Matching a set ionisation energy within a group of sheets that contain platinum

Among 9 sheets that contain platinum, one with an ionisation energy of 5.500 eV (tolerance 0.030 eV) is sought. Each candidate is calculated in turn with PBE+D3(BJ) in VASP. Known band gaps of the candidates, from earlier calculations:

<table>
<tr><th>candidate</th><th>form</th><th>band gap (eV)</th></tr>
<tr><td>PtO2</td><td>turned 180°, O over O</td><td>1.536</td></tr>
<tr><td>PtSn2Se2S4</td><td>2 layers</td><td>0.951</td></tr>
<tr><td>HfPtSe4</td><td>single layer</td><td>0.616</td></tr>
<tr><td>HfPt2Se6</td><td>2 layers</td><td>0.572</td></tr>
<tr><td>PtSe2</td><td>single layer</td><td>1.345</td></tr>
<tr><td>HfPt2S6</td><td>single layer</td><td>1.272</td></tr>
<tr><td>Pt3SnSe6S2</td><td>single layer</td><td>0.879</td></tr>
<tr><td>TiPtSnSe6</td><td>2 layers</td><td>0.468</td></tr>
<tr><td>VPt2Se6</td><td>2 layers</td><td>0.176</td></tr>
</table>

For sheets that contain platinum, earlier results link a larger band gap mostly to a higher ionisation energy. The next candidate is picked accordingly.

The first candidate is HfPt2Se6, with an ionisation energy of 5.209 eV.

Too low. Next is Pt3SnSe6S2, whose band gap is larger (0.879 eV). Result: 5.385 eV.

The last two results, joined by a straight line, point to a band gap near 1.080 eV. PtSn2Se2S4, at 0.951 eV, comes nearest and gives 5.962 eV.

Result: none found. The results so far and the search rule place the wanted band gap between 0.879 eV and 0.951 eV, but no untried candidate lies in that range. Closest: Pt3SnSe6S2, with 5.385 eV.